The aim of this part of the work was to locate the biaxial strain in the (0001) plane for which the density of In4Te2SeS (P3m1) equals 5.142 g/cm³ within a tolerance of 0.010 g/cm³. The calculations were carried out with PET-MAD-S 1.6+D3(BJ) in UPET 0.3.1. Since runs are possible only at 0, +1.5, +3 and +4.5 %, the answer is restricted to these values.

At 0 %, the initial run gives 5.433 g/cm³. It is known that stretching a crystal usually lowers its density. As the current result was too high, this pointed to +3 % as the next setting, and the run there gave 5.227 g/cm³. Drawing a straight line through the last two points suggests that the target is reached at roughly +4.2 %. At the nearest available setting, +4.5 %, the calculation yields 5.139 g/cm³. This value lies within the tolerance, so the search was complete after three runs.